### Adjusting the biaxial strain in the (100) plane to obtain a chosen in-plane stress for Ga2SbAs (P-4m2)

At which biaxial strain in the (100) plane does the in-plane stress of Ga2SbAs (P-4m2) come to −0.91 GPa, within 0.20 GPa? This question is answered here with PET-OMat-S calculations in UPET. Only the settings -1.6, -0.8, +0.8 and +1.6 % were available for the runs.

At −1.6 %, the first calculation gives −1.87 GPa. Physics gives a clear hint here: more stretching needs more tensile stress. With the value too low, the next setting to try was +0.8 %, and it produced 0.87 GPa. According to a straight line through the last two points, the target lies at about −0.76 %. The nearest setting that can be used is −0.8 %, which gives −0.92 GPa. As this falls within the allowed deviation from −0.91 GPa, the search stopped here, having taken three runs in total.